## On finding a specified maximum zone-centre phonon frequency without LO shift among crystals that contain germanium

The question is which of 8 crystals that contain germanium has a maximum zone-centre phonon frequency without LO shift of 242.7 cm⁻¹, within 20.0 cm⁻¹. The maximum zone-centre phonon frequency without LO shift is calculated for one candidate at a time with PET-OMat-S in UPET. The mean nearest-neighbour distance of each candidate is known from earlier calculations and is listed in the following table.

| candidate | structure | mean nearest-neighbour distance (Å) |
|---|---|---|
| HfNi3Si3Ge | Pm | 2.3954 |
| Si6Ge7Sn | R3 | 2.4348 |
| Pt8Si7Ge | Pm | 2.4358 |
| Si7Ge2C | R3m | 2.2437 |
| Mg8SiGe2Sn | I4/mmm | 2.7879 |
| Ni2SiGe | Cm | 2.3223 |
| LaNi2GeSn | I4mm | 2.5802 |
| W2SiGeO8 | P-4m2 | 1.7731 |

Earlier results for crystals that contain germanium show that those with a larger mean nearest-neighbour distance mostly have a lower maximum zone-centre phonon frequency without LO shift. This guides the choice of the next candidate. The first candidate is HfNi3Si3Ge, whose maximum zone-centre phonon frequency without LO shift comes out as 435.5 cm⁻¹. Too high a result calls for a larger mean nearest-neighbour distance. The candidate LaNi2GeSn, at 2.5802 Å, gives 240.4 cm⁻¹. The crystal thus meets the target of 242.7 cm⁻¹, and no further candidate is examined.